The aim is to find, among 16 crystals of four elements, one with a band gap of 2.70 eV within 0.10 eV. Candidates are calculated one by one using LDA in GPAW. Structural relaxation was carried out separately, using r2SCAN, before the properties were calculated. The candidates, with their known values of mean atomic mass, are as follows.

```
candidate	mean atomic mass (u)
ZrSnPb2O6 (Amm2)	72.03
GaIn5As3N3 (P3m1)	75.88
Mg2GeSnSe6 (R3)	71.38
MgPb2TeO6 (Fm-3m)	66.23
Hg2PbTe2Se (Cm)	157.09
Cd2Sn2AsP3 (C2)	78.76
Rb2InCuCl6 (Fm-3m)	56.20
BaCaTi2O6 (Pmm2)	36.91
Si2GeSnO8 (Imm2)	31.29
Cs2AgSbCl6 (Fm-3m)	70.81
Sc2In2P3F3 (C2)	46.95
Ni3PtSi2Ge2 (Pm)	71.57
Ga2In4As3P3 (Cm)	76.37
BeAg2SnSe4 (I-42m)	82.42
InCu2BS4 (I-4)	47.62
Si2GeSnO8 (P3m1)	31.29
```

Among crystals of four elements, a higher mean atomic mass has mostly gone with a smaller band gap in earlier results. The search uses this to decide which candidate to try. The calculation for GaIn5As3N3, the first candidate, yields a band gap of 0.00 eV. Since the value is too low, Si2GeSnO8 (Imm2) is tried next because of its lower mean atomic mass of 31.29 u. Its result is 2.65 eV. This crystal meets the target of 2.70 eV, which concludes the search after two runs.